We searched 12 crystals of four elements for an effective hole mass of 1.359 mₑ within 0.040 mₑ, running rSCAN in VASP 6.6.1 on one candidate at a time. The structures had been relaxed beforehand with r2SCAN.

The band gap of each candidate was known from earlier calculations:

```
candidate            band gap (eV)
HfPtSn2Se8 (C2/m)              0.4
ScIn3Bi2N6 (C2)                0.7
B3SbAsP (Imm2)                 0.7
AlGaIn4As6 (Cm)                0.4
SrTiAl2O6 (R32)                2.1
Al2GaAg3Se6 (C2)               0.9
AlGaIn6Se8 (Amm2)              0.6
AlGaIn6S8 (Amm2)               1.0
YScBN3 (Imm2)                  1.1
Zr2Pb4Sb2O13 (Imm2)            1.9
Al5GaSb2P4 (Cm)                0.9
AlGa2Ag3Se6 (C2)               0.6
```

For crystals of four elements, a larger band gap had mostly come with a larger effective hole mass in earlier results, so the search followed that trend.

1. The effective hole mass of AlGa2Ag3Se6, the first candidate, was 0.242 mₑ.
2. The value fell short of the target, so we moved to a larger band gap and took SrTiAl2O6 (2.1 eV), which gave 1.337 mₑ.

This was the crystal the search had been looking for, found after two runs.